The question was which shear strain between [100] and [001] brings the mean nearest-neighbour distance of Al2GaAs2P (Imm2) to 2.3872 Å, give or take 0.0008 Å. I answered it with PBEsol runs in VASP. The calculations can only be done at 0, +2.25, +4.5 and +6.75 %, so those are the values to pick from.

I began with a run at 0 %. It came out at 2.3974 Å. The first run used a setting at one end of the range, and its value was too high. So only settings on one side are left. Next I tried +4.5 %. It gives 2.3869 Å. This lies within the tolerance of the target. The search took two runs.